Which of 8 point defects in crystals that contain silicon has a maximum gap near the Fermi level of 0.40 eV, within 0.04 eV? We calculate the maximum gap near the Fermi level for one candidate at a time with PBEsol in GPAW. The following table lists the distance to the site's neighbours for each candidate, taken from earlier calculations.

```
candidate  crystal structure                      defect  mean distance to neighbours (Å)
Si5SnC6                   Cm  Sb-doped, cell of 24 atoms                           2.0753
Si5Ge9                   R3m  Sb-doped, cell of 42 atoms                           2.6226
Si4Ge5Sn                  Cm  As-doped, cell of 30 atoms                           2.5021
SiSnC2                  P3m1  Bi-doped, cell of 36 atoms                           2.2240
HfSiO4              I4_1/amd  Mn-doped, cell of 36 atoms                           2.1649
Si5Sn                   Imm2  Sb-doped, cell of 30 atoms                           2.6019
SiC                   P6_3mc  As-doped, cell of 48 atoms                           2.2176
HfSiC2                   R3m  Al-doped, cell of 28 atoms                           2.1069
```

Among point defects in crystals that contain silicon, a larger distance to the site's neighbours mostly goes with a smaller maximum gap near the Fermi level, according to earlier results. The search uses this to choose among the candidates. First, we calculate Sb-doped Si5Sn and obtain 0.23 eV. Too low, so we turn to As-doped Si4Ge5Sn, whose distance to the site's neighbours of 2.5021 Å is smaller. It gives 0.28 eV. A linear estimate from the last two results points to a distance to the site's neighbours near 2.2626 Å. The closest remaining candidate is Bi-doped SiSnC2, at 2.2240 Å, and it yields 0.67 eV. No untried candidate has distance to the site's neighbours between 2.2240 Å and 2.5021 Å, which is where the results and the search rule place the wanted crystal. The search therefore ends here. The closest value comes from As-doped Si4Ge5Sn, with 0.28 eV.